### Determination of the biaxial strain in the (001) plane that sets the density of Ta2NbWO8 (C2/m)

For Ta2NbWO8 (C2/m), the biaxial strain in the (001) plane is varied until the density equals 8.84 g/cm³ within 0.02 g/cm³. Each run uses PBE in SIESTA. Runs are possible only at the following settings: -2.4, -1.2, 0, +1.2 and +2.4 %.

At 0 %, the first calculation yields 8.98 g/cm³.
+2.4 % is chosen next because the value so far is too high and stretching a crystal usually lowers its density. It gives 8.84 g/cm³.
With this result inside the tolerance of the target, the search is complete.